# Determination of the strain along [001] under uniaxial stress that gives B4AsP3 (I-42m) a specified minimum direct gap

At which strain along [001] under uniaxial stress does the minimum direct gap of B4AsP3 (I-42m) come to 0.98 eV, within 0.02 eV? Calculations with EV93, performed in VASP, are used to answer this. All crystal structures had been relaxed with PBEsol before the present calculations were made. Only the following settings can be evaluated: -3, -2, -1 and 0 %.

An initial run is made at 0 % and gives 1.47 eV.

The first run used the setting at one end of the available range, and its result was too high. Only settings on one side therefore remain, and the next run uses −1 %. It gives 1.33 eV.

From a straight line through the previous two points, the target should be reached at roughly −3.5 %. The next run, at −3 %, gives 0.99 eV.

The result is close enough to the target, and the search stops after three runs.